My goal was a volume per atom of 11.511 Å³ for FeCo (Cmmm), within 0.006 Å³, by adjusting the strain along [100] under uniaxial stress. I did the calculations in UPET at the PET-OMat-S level. I can't choose the setting freely. The runs can be done at 0, +1.5, +3 and +4.5 % and at no other values.

At 0 %, the first result was 11.393 Å³.
The last result was too low, and since stretching a crystal usually gives it more volume, +1.5 % was the sensible next setting. That run gave 11.435 Å³.
From a linear estimate based on the last two results, the target should lie near +4.2 %. I ran the closest available setting, +4.5 %, and got 11.515 Å³.
That falls within the tolerance, so I did not need further runs. It took three runs in all.